At which share of Se replaced by S does the lattice parameter b of Pb2TeSe (Pmmm) come to 6.2629 Å, within 0.0030 Å? This was determined from PBEsol calculations performed in the unnamed plane-wave code. Runs are available at 0, 33.3, 66.7 and 100 % and at no other settings.

An initial calculation at 0 % returned 6.3097 Å. An extreme setting was used for the first run, and its value exceeded the target. The remaining candidates therefore all lay to one side of it. Moving to 33.3 % gave 6.2866 Å.

From a linear estimate through the last two runs, the target should be reached at roughly 67 %. At 66.7 %, the closest accessible setting, the value was 6.2643 Å. With this value inside the tolerance, the search was concluded.